**Volume per atom of Al2Ga2Sb3P (Amm2) as a function of pressure**

This search varies the pressure for Al2Ga2Sb3P (Amm2). The target is a volume per atom of 26.36 Å³, give or take 0.03 Å³. The calculations use PET-MAD-S 1.6 in UPET. The settings available for runs are 0, 0.5, 1 and 1.5 GPa, and no others.

A run at 0 GPa comes first. It gives 26.84 Å³.
The current value is too high. The next setting follows from physics, because pressure lowers the volume per atom. We choose 1 GPa. It yields 26.37 Å³.
This is close enough to the target of 26.36 Å³. The search is complete.